Here the task is to pick, out of 13 crystals that contain arsenic, one whose transverse speed of sound is 1.68 km/s, within 0.06 km/s. Each candidate is run separately with optB88-vdW in CP2K. Already known for every crystal is the mean atomic mass, given in the table below.

| candidate | structure | mean atomic mass (u) |
|---|---|---|
| AlInAsP | P3m1 | 62 |
| Ag2AsPN4 | I-4 | 47 |
| In2SbAs | R3m | 107 |
| AuSnAs | C2 | 130 |
| TaAs | I4_1md | 128 |
| AlGa2As2P | I-4m2 | 58 |
| NbAs | I4_1md | 84 |
| Al2SbAs | R3m | 63 |
| AlIn2Sb2As | I-4m2 | 96 |
| CdGeAs2 | I-42d | 84 |
| CdPbAs2 | I-42d | 117 |
| GaAs | zinc blende | 72 |
| SrCa2As2 | P-3m1 | 64 |

Going by earlier results for crystals that contain arsenic, those with a higher mean atomic mass mostly have a lower transverse speed of sound. This guides which one to try. A first run on In2SbAs yields 1.93 km/s. To bring the value down, CdPbAs2 is next, as its mean atomic mass is higher (117 u). The result is 1.65 km/s. It falls within the tolerance, so the crystal has been found.